For YSc2InN4 (I-4m2), find the biaxial strain in the (001) plane at which the density comes to 5.94 g/cm³ within 0.01 g/cm³. Each run is a calculation with PBEsol in Quantum ESPRESSO. Only the following settings are available: -0.75, 0, +0.75 and +1.5 %.

To begin, 0 % is tried, giving 5.88 g/cm³.

The value so far is too low. Since stretching a crystal usually lowers its density, the next setting is -0.75 %, which gives 5.94 g/cm³. This is within the tolerance, so the search ends here.